**Exercise: setting the band gap of Ta2Cd2O7 (Fd-3m) by changing the strain along [110] under uniaxial stress**

The goal is to find the strain along [110] under uniaxial stress that brings the band gap of Ta2Cd2O7 (Fd-3m) to 1.981 eV, with a tolerance of 0.005 eV. Each run is a PBEsol calculation in GPAW 26.7.0. Keep in mind that runs exist for 0, +1, +2 and +3 % only.

At 0 %, the first calculation gives 2.009 eV. Our first run sat at the end of the range of settings, and its value came out too high. Only settings on one side remain, so we try +2 % next, which gives 1.946 eV. Drawing a straight line through the last two results, we expect the target at about +0.9 %. We run at the closest available setting, +1 %, and get 1.981 eV. That is close enough to the target of 1.981 eV, and we stop after three runs.